# Screening crystals of space group P-31m that contain oxygen for a required Young's modulus

We look among 8 crystals of space group P-31m that contain oxygen for one with a Young's modulus of 155.53 GPa, to within 2.00 GPa. Each candidate is calculated separately with PET-OMat-S in UPET 0.3.1. Earlier calculations give the following values of volume per atom for the candidates:

```
candidate  volume per atom (Å³)
MnAs2O6                  10.984
Tl2MoO6                  13.247
NiAs2O6                  10.223
La2MoO6                  14.882
PdAs2O6                  11.107
CaRh2O6                  12.990
CdAs2O6                  11.639
CaAs2O6                  11.992
```

For crystals of space group P-31m that contain oxygen, previous results indicate that the Young's modulus mostly falls as the volume per atom rises: a larger volume per atom tends to mean a lower Young's modulus. The choice of candidate follows this trend.

The calculation for PdAs2O6, our first candidate, returns 161.13 GPa. Too high. We move to a crystal with a larger volume per atom, namely CdAs2O6 (11.639 Å³), which gives 153.64 GPa. This is close enough to the target, and the search among the candidates ends here after two runs.